At which biaxial strain in the (111) plane does the phonon-limited electron mobility at 300 K of MgO (rock salt) reach 322.3 cm²/(V s), within 4.0 cm²/(V s)? This is answered with PBEsol calculations in Quantum ESPRESSO. The mobility also draws on other calculations: HSE06 bands from VASP, and GGA electron–phonon couplings from Quantum ESPRESSO. The calculations are limited to -3.6, -2.4, -1.2 and 0 %, and no other settings are possible.

The first run, at 0 %, gives 296.2 cm²/(V s). First run: extreme setting, value too low. Only the settings on one side remain, so -1.2 % comes next. Result: 308.7 cm²/(V s). Drawing a straight line through the last two points puts the target near -2.5 %. We run at -2.4 %, the closest setting, and get 330.1 cm²/(V s). The search ends without a match. The target 322.3 cm²/(V s) lies between the results for -2.4 % and -1.2 %, which are neighbouring settings, but neither result is within the tolerance. The closer one is -2.4 %, with 330.1 cm²/(V s). A straight line between the two results reaches the target at about -2.0 %.